# Finding the pressure that gives ScB2 (P6/mmm) a chosen density

At what pressure does the density of ScB2 (P6/mmm) reach 3.861 g/cm³, within 0.005 g/cm³? Calculations with PBEsol in the unnamed plane-wave code answer this. For this search, the available settings are 0, 1.5, 3 and 6 GPa. Values in between cannot be calculated.

The search begins at 0 GPa, with a result of 3.749 g/cm³. Here the result is too low. It is known that pressure raises the density. Following this, we try 1.5 GPa. It yields 3.777 g/cm³. By a straight line through the last two points, the target lies at about 6.0 GPa. The run at 6 GPa, the nearest setting, gives 3.858 g/cm³. At 6 GPa, the result of 3.858 g/cm³ meets the target. In total, three runs were made.

Below, the same runs are shown as a table, from first to last.

| pressure (GPa) | density (g/cm³) |
|---|---|
| 0 | 3.749 |
| 1.5 | 3.777 |
| 6 | 3.858 |